At which share of Ge replaced by Si does the transverse speed of sound of Ge2SnN4 (Pm) reach 4.00 km/s, within 0.04 km/s? Calculations with PBEsol in the unnamed code answer this. Calculations are available only at 0, 25, 50, 75 and 100 %.

Starting at 75 % gives 3.74 km/s. Since the result is too low and the direction is not yet known, a second run at 25 % follows, giving 3.31 km/s. The last step went the wrong way, so the next run is at 100 %, on the other side. It gives 4.00 km/s. The target 4.00 km/s is met within the tolerance, which ends the search after three runs.